Screening crystals that contain iron for a target transverse speed of sound

Among 11 crystals that contain iron, one with a transverse speed of sound of 3.197 km/s, within 0.060 km/s, is sought. The transverse speed of sound is obtained with PET-OMat-S in UPET, one candidate per run. The volume per atom of each candidate is known from earlier calculations and is listed below.

| candidate | volume per atom (Å³) |
|---|---|
| Fe2CoAu (Pmmm) | 13.25 |
| FeCuBC (Amm2) | 8.47 |
| Fe2CoPd3 (Amm2) | 13.72 |
| MnFe2Co2Ni7 (Pmmm) | 11.09 |
| MnFe3Co2Pd2 (P4mm) | 12.90 |
| MnFePd2 (P4/mmm) | 14.40 |
| Fe3Ag (Cu3Au type) | 13.40 |
| AlGaFe4O8 (F-43m) | 10.57 |
| MnFeCoPd (Pmmm) | 13.36 |
| CrAlFe2 (Heusler) | 11.33 |
| TiFe3 (P4/mmm) | 12.15 |

The candidates are crystals that contain iron. For such crystals that contain iron, earlier results link a larger volume per atom with a lower transverse speed of sound in most cases. The choice relies on this link. AlGaFe4O8 is calculated first and gives 3.720 km/s. The result is too high, so the next candidate has a larger volume per atom: TiFe3, at 12.15 Å³. It gives 3.166 km/s. The value falls inside the tolerance. This is the crystal the search was for.